For CuAgCl2 (P3m1), the strain normal to the plane should come to −2.24 %, within 0.20 %, and the task is to find the biaxial strain in the (0001) plane that does this. Calculations are made with PBE in VASP 6.6.1. Runs are possible only at the following settings: -2.4, -1.2, +1.2 and +2.4 %.

The run at +1.2 % comes out at −1.16 %. So far the result is too high. It is known that a crystal that is stretched in a plane usually gets thinner across it. That points to +2.4 % as the next setting, and it gives −2.29 %.

This lies within the tolerance of the target, so the search ends here. An interpolation between runs gives about +2.35 % for exactly −2.24 %.